This search varies the pressure for TiTaNb5N7 (I4mm). The target is a density of 9.048 g/cm³, give or take 0.010 g/cm³. The calculations use PBE in VASP. The runs are limited to 0, 2, 4 and 8 GPa.

The search begins with a run at 0 GPa, which gives 8.821 g/cm³. So far the result is too low. Since pressure raises the density, the next run uses 4 GPa. The result is 8.935 g/cm³. A straight line through the two latest points suggests 8.0 GPa. Running at 8 GPa, as close as the settings allow, gives 9.045 g/cm³. The run at 8 GPa gives 9.045 g/cm³, which meets the target of 9.048 g/cm³. The search took three runs.